## Band gap of CdO (zinc blende) as a function of thickness of a film with (110) faces: locating a target value

The question addressed here is which thickness of a film with (110) faces gives CdO (zinc blende) a band gap of 0.607 eV, to within 0.020 eV. Runs are carried out with PBE in Quantum ESPRESSO 7.5. Structural relaxation was carried out separately, with PBEsol, before the present calculations were run. The available runs are restricted to 3.6, 5.4, 7.2 and 9 Å.

The search begins at 3.6 Å, where the value is 0.982 eV.

The first run was made at one end of the range of settings, and its value came out too high. Only settings on one side of it therefore remain, so 7.2 Å was run next, giving 0.621 eV. This is within tolerance of the target, so the search ends here.